Among 8 films with (11-20) faces, we search for a surface energy of 0.511 J/m², with a tolerance of 0.080 J/m². The surface energy is calculated for one candidate after another, with PET-MAD-S 1.6 in UPET. Below is the mean nearest-neighbour distance of each candidate. These numbers are from earlier calculations.

```
candidate	crystal structure	film	mean nearest-neighbour distance (Å)
WSiC2(11-20)	P6_3mc	4.6 Å	1.860
GaInSbP(11-20)	P3m1	8.4 Å	2.495
Ga3Sb2As(11-20)	P3m1	6.4 Å	2.540
Pb3SeS2(11-20)	P-3m1	6.3 Å	2.763
GaInBi2(11-20)	R-3m	4.3 Å	2.824
Zn4CdS5(11-20)	R3m	5.8 Å	2.295
HfTaN2(11-20)	P-6m2	6.0 Å	2.102
LiAlS2(11-20)	P3m1	9.4 Å	2.221
```

For films with (11-20) faces, earlier results show that the mean nearest-neighbour distance and the surface energy mostly move in opposite ways. So a larger mean nearest-neighbour distance points to a lower surface energy. I chose candidates with this in mind. Our first candidate is GaInSbP(11-20), with a calculated surface energy of 0.278 J/m². The result is below the target. The next candidate should have a smaller mean nearest-neighbour distance. We choose Zn4CdS5(11-20), at 2.295 Å. It gives 0.528 J/m². The target is met by Zn4CdS5(11-20), at 0.528 J/m². In total we made two runs.